At what biaxial strain in the (0001) plane does MoSi2 (P6_222) reach a density of 6.03 g/cm³, to within 0.02 g/cm³? To find out, we run PBEsol calculations in GPAW 26.7.0 at several settings. Only the following settings are available for runs: 0, +1.2, +2.4 and +3.6 %.

To begin, we calculate at 0 %. The result is 6.35 g/cm³. Running +2.4 % next gives 6.13 g/cm³. This setting was chosen because the value was too high and stretching a crystal usually lowers its density. Drawing a straight line through the last two points puts the target near +3.5 %. We run at +3.6 %, the closest setting we can use, and get 6.03 g/cm³. That is close enough to 6.03 g/cm³, and the search ends after three runs.

For reference, here are all of the runs from this section in the order they were made.

```
strain (%),density (g/cm³)
0,6.35
2.4,6.13
3.6,6.03
```